Here we search for one setting. What biaxial strain in the (10-10) plane brings the density of NbVPC (P-6m2) to 6.53 g/cm³? We accept any result within 0.01 g/cm³. The runs use GPAW with PBEsol. Runs are possible at -2.4, -1.6, -0.8 and 0 %, and at no other setting.

The first run is at -2.4 %. It gives 6.60 g/cm³. Physics tells us that stretching a crystal usually lowers its density. The value is too high, so we step to -1.6 %. The result is 6.54 g/cm³. That meets the tolerance. No further runs are needed.